We search 14 films with (001) faces for one with an electron affinity of 6.25 eV to within 0.20 eV, computing each candidate in turn with PBEsol in GPAW 26.7.0. The crystal structures were relaxed beforehand with r2SCAN. The candidates and their band gap, as obtained in earlier calculations, are:

```
candidate    crystal structure                    film  band gap (eV)
MgZnO2(001)                  –  8 Å, Zn at the surface          1.361
SiO2(001)             P4_12_12                   8.9 Å          4.043
PtSbAs(001)              P2_13                   6.2 Å          0.304
InCl(001)                 Cmcm                  15.8 Å          1.530
SiGeO4(001)               P2/c                   7.0 Å          2.800
AlN(001)             rock salt                   6.1 Å          3.548
HfSnO4(001)             P2_1/m                  13.6 Å          2.086
AgCl(001)            rock salt                  22.2 Å          0.797
MgO(001)                     –  8 Å, Mg at the surface          3.803
HfO2(001)                 Pbca                   5.0 Å          3.181
NaBiF6(001)              Fm-3m                   4.3 Å          3.174
PbO2(001)               rutile                   3.4 Å          1.259
BaGeO3(001)         P2_12_12_1                   6.4 Å          3.540
CaSO4(001)                Cmcm                  10.5 Å          5.516
```

The choice of the next candidate follows a trend seen in earlier results for films with (001) faces: a larger band gap mostly accompanies a smaller electron affinity. The first candidate is CaSO4(001), with an electron affinity of 1.49 eV. Too low: the next candidate needs a smaller band gap. PbO2(001), at 1.259 eV, yields 6.32 eV. The search concludes with this crystal, which matches the target.